Which of the crystals that contain tin reaches the wanted volume per atom

This section describes a search among 11 crystals that contain tin for a volume per atom of 13.736 Å³, within a tolerance of 0.500 Å³. Each candidate was calculated in turn with PBE as implemented in the unnamed code. The table below lists the mean atomic mass of each candidate, which is already known.

<table>
<tr><th>candidate</th><th>mean atomic mass (u)</th></tr>
<tr><td>GeSnBi2Sb2S8 (P2)</td><td>79</td></tr>
<tr><td>Ge3Sn3P8 (R-3m)</td><td>59</td></tr>
<tr><td>GeSn (Imm2)</td><td>96</td></tr>
<tr><td>Mg4SiSn3N8 (P3m1)</td><td>37</td></tr>
<tr><td>Si3Ge4Sn2C (Cm)</td><td>62</td></tr>
<tr><td>BaSnSO2 (P4/mmm)</td><td>64</td></tr>
<tr><td>SiSnC2 (R3m)</td><td>43</td></tr>
<tr><td>Mg2Sn2As3 (R3m)</td><td>73</td></tr>
<tr><td>HgGeSnO (R3m)</td><td>102</td></tr>
<tr><td>CuAg11Sn4 (Fmm2)</td><td>108</td></tr>
<tr><td>Sn2SeS (Fd-3m)</td><td>87</td></tr>
</table>

Among crystals that contain tin, a higher mean atomic mass mostly goes with a larger volume per atom, according to earlier results. This guides which candidate to try next.

The first candidate is Mg2Sn2As3, whose volume per atom comes out as 23.991 Å³.

The value lies above the target. A crystal with a lower mean atomic mass is therefore next: Mg4SiSn3N8, whose mean atomic mass is 37 u. It gives 13.502 Å³.

The search is complete: this is the crystal being looked for.